**Search over biaxial strain in the (001) plane for a target volume per atom in MoSiC2 (P-4m2)**

This section determines the biaxial strain in the (001) plane at which MoSiC2 (P-4m2) has a volume per atom of 11.71 Å³, within 0.02 Å³, using PET-OMat-S in UPET 0.3.1. For this search, the permitted settings are 0, +1, +2 and +3 % and no others.

The search begins at +1 %, which gives 11.84 Å³. It is known that stretching a crystal usually gives it more volume. As the current value is too high, the next setting is 0 %, and it gives 11.72 Å³. That is close enough to 11.71 Å³, so the search stops after two runs.